**Searching crystals that contain oxygen for a target effective electron mass**

The task is to find, among 11 crystals that contain oxygen, a crystal with an effective electron mass of 0.156 mₑ, within 0.030 mₑ. Each candidate is calculated in turn with WC in SIESTA 5.4.2.

Earlier calculations give the minimum direct gap of each candidate, listed below.

```
candidate          minimum direct gap (eV)
ZnCdSnO4 (Imma)                      0.314
BaSrZr2O6 (Fm-3m)                    3.133
ScAlIn2O6 (R3)                       2.766
ScInCu2O4 (P-3m1)                    0.987
Li7AgO4 (P2/m)                       2.421
Zr2HfSiO8 (Cm)                       3.557
LuScO3 (P3m1)                        3.941
Na7AgO4 (R-3m)                       1.110
ScAlGa2O6 (R3)                       3.948
Hf2SiGeO8 (I-4)                      4.434
BaSrHf2O6 (Fm-3m)                    3.558
```

Earlier results give us a hint for crystals that contain oxygen. Those whose minimum direct gap is larger mostly have an effective electron mass that is larger, so we pick candidates with that in mind. The search begins with Na7AgO4, which gives 0.445 mₑ. We need to come down, so we try a smaller minimum direct gap: ZnCdSnO4 at 0.314 eV, which gives 0.169 mₑ. That lies close enough to 0.156 mₑ, so this is the crystal the search was meant to find.